Which of the films with (001) faces that contain selenium has the wanted work function

The question is which of 11 films with (001) faces that contain selenium has a work function of 4.62 eV to within 0.03 eV. The work function is obtained candidate by candidate from PBEsol calculations in VASP 6.6.1. Each candidate has already had its mean nearest-neighbour distance calculated, and these earlier results are summarised below.

```json
[
  {"candidate": "PdSbSe(001)", "crystal structure": "P2_13", "film": "12.6 Å", "mean nearest-neighbour distance (Å)": 2.58},
  {"candidate": "MnZn2Se3(001)", "crystal structure": "–", "film": "8 Å, Zn at the surface", "mean nearest-neighbour distance (Å)": 2.59},
  {"candidate": "HfSnSe4(001)", "crystal structure": "I4_1/a", "film": "13.7 Å", "mean nearest-neighbour distance (Å)": 2.62},
  {"candidate": "YSe(001)", "crystal structure": "rock salt", "film": "14.2 Å", "mean nearest-neighbour distance (Å)": 2.80},
  {"candidate": "NaNiSe2(001)", "crystal structure": "C2/c", "film": "7.3 Å", "mean nearest-neighbour distance (Å)": 2.40},
  {"candidate": "ScMn2Se3(001)", "crystal structure": "–", "film": "8 Å, Mn at the surface", "mean nearest-neighbour distance (Å)": 2.61},
  {"candidate": "Ta4InTe4Se4(001)", "crystal structure": "F-43m", "film": "11.0 Å", "mean nearest-neighbour distance (Å)": 2.60},
  {"candidate": "MnNi2Se3(001)", "crystal structure": "–", "film": "8 Å, Ni at the surface", "mean nearest-neighbour distance (Å)": 2.39},
  {"candidate": "Ta4GaSe8(001)", "crystal structure": "F-43m", "film": "15.5 Å", "mean nearest-neighbour distance (Å)": 2.48},
  {"candidate": "Pb3SeS2(001)", "crystal structure": "Immm", "film": "19.0 Å", "mean nearest-neighbour distance (Å)": 2.86},
  {"candidate": "MnSe(001)", "crystal structure": "–", "film": "8 Å, Mn at the surface", "mean nearest-neighbour distance (Å)": 2.60}
]
```

Among films with (001) faces that contain selenium, a larger mean nearest-neighbour distance has mostly gone together with a smaller work function in earlier results. This trend, which we apply only within films with (001) faces that contain selenium, guides our choice.

YSe(001) is calculated first, and its work function is 2.77 eV. Since the result is below the target, we turn to a crystal with a smaller mean nearest-neighbour distance, namely MnNi2Se3(001) (2.39 Å). It gives 4.74 eV. On a straight line through the last two points, the target corresponds to a mean nearest-neighbour distance of about 2.41 Å. We therefore take NaNiSe2(001), whose mean nearest-neighbour distance of 2.40 Å is the closest left, and obtain 4.73 eV. The result is too high, so we pick Ta4GaSe8(001), which has a larger mean nearest-neighbour distance of 2.48 Å. Its calculation gives 4.63 eV. This crystal satisfies the target of 4.62 eV, which ends the search.